Among 15 films with (111) faces, a crystal with a surface energy of 2.292 J/m², within 0.100 J/m², was sought by calculating the surface energy of one candidate after another with MACE-MPA-0 in MACE 0.3.16. The mean nearest-neighbour distance of each candidate is known from earlier calculations and is listed in the following table.

```
candidate      crystal structure    film  mean nearest-neighbour distance (Å)
Au(111)                      fcc   9.4 Å                                2.936
Ru(111)                      fcc   8.7 Å                                2.609
IrSn2(111)              fluorite  14.7 Å                                2.760
Mg2Pb(111)          antifluorite   4.0 Å                                2.930
Co(111)                      fcc  10.2 Å                                2.441
Cs2MoCl6(111)              Fm-3m  18.4 Å                                2.709
LiAl3(111)            Cu3Au type  11.6 Å                                2.811
Fe3Ge(111)            Cu3Au type   4.1 Å                                2.487
VAg3(111)             Cu3Au type   4.8 Å                                2.762
Fe3W(111)             Cu3Au type   6.2 Å                                2.509
Mo(111)                      bcc   4.5 Å                                2.471
W(111)                       bcc   6.4 Å                                2.652
Rh(111)                      fcc   6.5 Å                                2.715
GaNi3(111)            Cu3Au type   4.1 Å                                2.470
K(111)                       bcc   7.6 Å                                4.582
```

Among films with (111) faces, a larger mean nearest-neighbour distance has in earlier results mostly gone with a lower surface energy, which served as a guide in choosing the next candidate.

1. The first candidate is Cs2MoCl6(111), whose surface energy comes out as 0.045 J/m².
2. This is too low, so a crystal with a smaller mean nearest-neighbour distance is taken next: Co(111), with a mean nearest-neighbour distance of 2.441 Å. It gives 2.259 J/m².

This crystal is therefore the one that was sought, and the search ended there.